We search 10 crystals of space group Fm-3m for a maximum zone-centre phonon frequency without LO shift of 364.5 cm⁻¹ within 20.0 cm⁻¹, calculating each candidate separately with LDA in VASP. The table below shows the bulk modulus of each candidate, as found in earlier calculations.

| candidate | bulk modulus (GPa) |
|---|---|
| Li3Ga | 32 |
| Ba2ZrTiO6 | 184 |
| SrHf2PbO6 | 191 |
| SrZr2PbO6 | 180 |
| LiAg7 | 119 |
| BaSrHf2O6 | 188 |
| Li3Cd | 28 |
| Li3Au | 43 |
| Li3Mg | 21 |
| SrTi2PbO6 | 203 |

Among crystals of space group Fm-3m, a higher bulk modulus mostly goes with a higher maximum zone-centre phonon frequency without LO shift, according to earlier results. The search uses this to pick candidates.

1. BaSrHf2O6 comes first and gives a maximum zone-centre phonon frequency without LO shift of 866.1 cm⁻¹.
2. The result exceeds the target. We pick Li3Ga, with a lower bulk modulus of 32 GPa, and obtain 404.5 cm⁻¹.
3. That is too high, so the next candidate has a lower bulk modulus: Li3Mg, at 21 GPa. It gives 349.0 cm⁻¹.

The result falls within the tolerance of the target, so this crystal is the one sought, found after three runs.